## Reaching a target band gap in MoS2 (single layer) by varying the strain along the line at right angles to a shortest lattice vector under uniaxial stress

Goal: a band gap of 2.55 eV for MoS2 (single layer), within 0.01 eV, by choosing the strain along the line at right angles to a shortest lattice vector under uniaxial stress. Method: GLLB-SC, run in GPAW. The crystal structures were relaxed beforehand with PBEsol. Runs are available only at -1.6, -0.8, 0, +0.8 and +1.6 %.

The search starts at +0.8 %, which gives 2.40 eV. This value is too low. One run does not show which way to go. So a second run is made at +1.6 %, and it gives 2.35 eV. A linear estimate from the last two runs points to about -1.60 %. The closest setting we can use is -1.6 %. The result there is 2.55 eV. That result is close enough to the target of 2.55 eV. The search stops here.

The runs above are summarized in the table below. They appear in the order in which they were made.

| strain (%) | band gap (eV) |
|---|---|
| 0.8 | 2.40 |
| 1.6 | 2.35 |
| -1.6 | 2.55 |